Which of 13 crystals of space group P3m1 has a maximum zone-centre phonon frequency without LO shift of 655 cm⁻¹, within 20 cm⁻¹? I calculated the maximum zone-centre phonon frequency without LO shift with PET-MAD-S 1.6 in UPET, one candidate at a time. The following table shows, for every candidate, the bulk modulus known from earlier calculations.

| candidate | bulk modulus (GPa) |
|---|---|
| VW3CN3 | 314.06 |
| SiPbP2 | 19.38 |
| Mg5HgTe3S3 | 43.59 |
| MgGeN2 | 136.75 |
| LiInS2 | 37.25 |
| MgHg2Te2Se | 39.63 |
| LiInTe2 | 23.68 |
| Cd2PCl | 33.44 |
| AlGa2AsN2 | 127.32 |
| LiInSe2 | 30.65 |
| NbMo3C2N2 | 264.76 |
| Zn2AsI | 29.85 |
| HgGeBi2 | 38.90 |

For crystals of space group P3m1, earlier results indicate that a higher bulk modulus mostly goes with a higher maximum zone-centre phonon frequency without LO shift, and I chose the candidates with this in mind.

My first calculation was for MgHg2Te2Se. The result is 294 cm⁻¹.

The result lies below the target, so the next candidate was NbMo3C2N2, with a higher bulk modulus of 264.76 GPa. Its result is 624 cm⁻¹.

The linear estimate from the last two results is a bulk modulus of about 285.91 GPa. Among the remaining crystals, VW3CN3 with 314.06 GPa is nearest, and its result is 656 cm⁻¹.

So this is the crystal that the search was meant to find, reached after three runs.